Which of 12 crystals that contain lanthanum has a density of 6.4 g/cm³, within 0.1 g/cm³? We calculate the density with PBEsol in VASP, one candidate at a time.

For every candidate, the mean atomic mass is known in advance:

| candidate | structure | mean atomic mass (u) |
|---|---|---|
| La2ScTiO6 | Pm | 46.7 |
| LaHg | CsCl type | 169.8 |
| LaYGa2O6 | I-42m | 46.3 |
| KLaZr2O6 | Pmm2 | 45.6 |
| RbLaTi2S6 | P4/mmm | 51.2 |
| La2MnN2Cl2 | I4/mmm | 61.7 |
| SrLa2ZrO6 | P2_1/c | 55.3 |
| KLaZrBiO6 | F-43m | 57.4 |
| La2GaNi8Cu | P-6m2 | 73.4 |
| LaGa5Ir | P4/mmm | 97.1 |
| La2Tl | P6_3/mmc | 160.7 |
| LaMnRuSi2 | I-4m2 | 70.2 |

The choice follows a trend seen in earlier results for crystals that contain lanthanum. Those with a higher mean atomic mass mostly have a higher density.

The first calculation treats La2ScTiO6 and yields 5.1 g/cm³.

That is too low, so the next candidate has a higher mean atomic mass: La2GaNi8Cu, at 73.4 u. It gives 8.6 g/cm³.

From a straight line through the last two points, the target falls at a mean atomic mass of about 56.6 u. We take KLaZrBiO6 (57.4 u), the nearest one left, and get 6.4 g/cm³.

This crystal is the one the search looks for, and the search ends after three runs.